We're looking among 12 crystals that contain gallium for one with a Debye temperature of 757.9 K, to within 20.0 K. We work through them one by one, using PET-OMat-S in UPET. The table below gives the mean atomic mass for all candidates, known in advance.

| candidate | structure | mean atomic mass (u) |
|---|---|---|
| Al2Ga2InP5 | R3m | 46.3 |
| Al2Ga3InN6 | C2/m | 38.5 |
| AlGa2SbAs2 | Imm2 | 73.0 |
| Sc2GaIn2N5 | C2/m | 45.9 |
| CaGa2Te4 | Cccm | 98.6 |
| Al5Ga2InAs6P2 | Pm | 56.3 |
| Al3Ga3Sb4As2 | Cm | 77.2 |
| YAlGaN3 | Cc | 37.9 |
| Ga2RhRu | P4/mmm | 85.9 |
| Sc2AlGaN4 | R3m | 30.3 |
| AlGa2In3N6 | Cm | 49.6 |
| ScAl2Ga2N5 | C2/m | 30.8 |

In crystals that contain gallium, the trend from earlier results is that the Debye temperature is mostly lower where the mean atomic mass is higher. We'll let that guide the choice. Our first calculation is for Al5Ga2InAs6P2, and it gives 361.7 K. Since the result is below the target, we pick Sc2AlGaN4 with its lower mean atomic mass of 30.3 u. That gives 764.0 K. So the search stops here: this crystal is the one, found after two runs.